**Finding the thickness of a film with (11-20) faces that gives CsGeBr3 (R3m) a specified band gap**

For CsGeBr3 (R3m), the thickness of a film with (11-20) faces is sought at which the band gap equals 2.07 eV within a tolerance of 0.04 eV. The calculations are done with PBE in VASP 6.6.1. Calculations can be carried out only at the following settings: 4, 8, 12 and 16 Å.

The first run, at 12 Å, gives 2.24 eV.

The value is too high, and with only one run the direction is undetermined. The second run, at 4 Å, gives 2.94 eV.

The last step took the result further from the target, so the search turns to 16 Å, on the other side. It gives 2.05 eV.

This result is acceptable within the tolerance, which ends the search.